Which of the crystals of space group C2 has the formation energy we need

This search covers 14 crystals of space group C2 and looks for a formation energy of −1.4315 eV/atom within 0.1000 eV/atom, using SevenNet-l3i5 as implemented in SevenNet for one candidate after another.

The following table collects the mean nearest-neighbour distance of the candidates from earlier calculations.

| candidate | mean nearest-neighbour distance (Å) |
|---|---|
| Zn2Ge2AsP3 | 2.3829 |
| VSn3Se2S6 | 2.4999 |
| ScIn3Si4O14 | 1.7306 |
| Cu3Au7 | 2.7056 |
| Ga2In3P5 | 2.4480 |
| Zn2SnO3 | 2.0193 |
| HfSi3O8 | 1.6535 |
| Ga2In3Sb5 | 2.7459 |
| Zr3Hf3O2 | 2.2549 |
| Ga2In3As5 | 2.5527 |
| LaScNb2O8 | 1.9773 |
| Zr3Hf3Ti2O16 | 1.9860 |
| TiNbSi3Ge | 2.5819 |
| AlGa3Ag4Se8 | 2.5029 |

Among crystals of space group C2, a larger mean nearest-neighbour distance mostly goes with a higher formation energy, according to earlier results. This tells us where to look first. We begin with Ga2In3As5 and obtain −0.2787 eV/atom. Above target, so we go to Zr3Hf3O2, whose mean nearest-neighbour distance is smaller at 2.2549 Å. Result: −1.3731 eV/atom. This is close enough to the target of −1.4315 eV/atom, and the search ends with this crystal after two runs.